Which of 11 point defects in crystals that contain tungsten reaches a change in volume per atom of -0.525 %, within 0.100 %? We answer by computing candidates in turn with PBE+D3(BJ) in VASP.

The table gives the distance to the site's neighbours of the candidates, taken from earlier calculations.

```
candidate,crystal structure,defect,mean distance to neighbours (Å)
TaWSe2S2,P3m1,25% Sb,2.997
V2W2TeS7,P3m1,4.76% P,2.431
WMo2S6,Cm,"V-doped, cell of 27 atoms",2.347
WMo3TeS7,P3m1,"Sc-doped, cell of 36 atoms",2.666
W3SeS5,Cm,"Ta-doped, cell of 27 atoms",2.464
TaNbW2Se8,Pmm2,"As-doped, cell of 24 atoms",2.590
Ta2W2Te3Se5,P3m1,"As-doped, cell of 36 atoms",2.588
W4Se3S5,Cm,25% Sb,2.679
W2SeS3,Pmn2_1,"I-doped, cell of 24 atoms",2.778
WMo3Te4Se4,P3m1,"I-doped, cell of 36 atoms",2.740
W2Mo2Se5S3,P3m1,"In-doped, cell of 36 atoms",2.718
```

In earlier results for point defects in crystals that contain tungsten, a larger distance to the site's neighbours usually accompanies a larger change in volume per atom. Candidates are chosen with this in mind. W4Se3S5 with 25% Sb is calculated first. The result is 6.795 %. Since the value is above the target, we try V-doped WMo2S6, with a smaller distance to the site's neighbours of 2.347 Å. This gives -1.532 %. Fitting a straight line to the last two results gives a distance to the site's neighbours of about 2.387 Å. Of the candidates left, V2W2TeS7 with 4.76% P lies closest with 2.431 Å. The calculation returns -0.464 %. This crystal is therefore the one sought, and the search ends.